### Search over biaxial strain in the (001) plane for a specified volume per atom of Hf4CrN5 (I4/m)

This entry records a search for the biaxial strain in the (001) plane at which Hf4CrN5 (I4/m) has a volume per atom of 11.18 Å³, to within 0.02 Å³. All runs use MACE-MPA-0 in MACE. No settings other than -3, -2, -1 and 0 % could be computed in this series.

The series began at -3 %, with a result of 10.75 Å³. The present result is too low, and because stretching a crystal usually gives it more volume, the appropriate side of the range is clear. The next run, at -1 %, returned 11.05 Å³.

The last two results, joined by a straight line, indicate roughly -0.1 %. At 0 %, the closest setting, the result was 11.19 Å³. The target is thus met within the tolerance, and the search concludes.